## The strain along [110] under uniaxial stress at which Ba2ZrTiO6 (Fm-3m) reaches a chosen band gap

Problem: find the strain along [110] under uniaxial stress for which the band gap of Ba2ZrTiO6 (Fm-3m) is 4.632 eV, within 0.006 eV. Method: calculations with PBE0+D3(BJ), carried out in the unnamed code. The geometry of each crystal was taken from a previous relaxation with PBEsol. Calculations can only be carried out at the following settings: 0, +0.5, +1 and +1.5 %.

At 0 %, the first calculation gives 4.671 eV. Next comes +1 %, which gives 4.613 eV. It is chosen because the first run, made at the extreme setting, gave a value that was too high, so only settings on the opposite side are left to try. From a straight line through the two latest points, the target should be near +0.67 %. At +0.5 %, the nearest possible setting, we get 4.642 eV. Since +0.5 % and +1 % are neighbouring settings whose results enclose the target of 4.632 eV, and neither result falls within the tolerance, no available setting meets the target. We report +0.5 %, which comes closest with 4.642 eV. A straight line between the two results puts the target at about +0.67 %.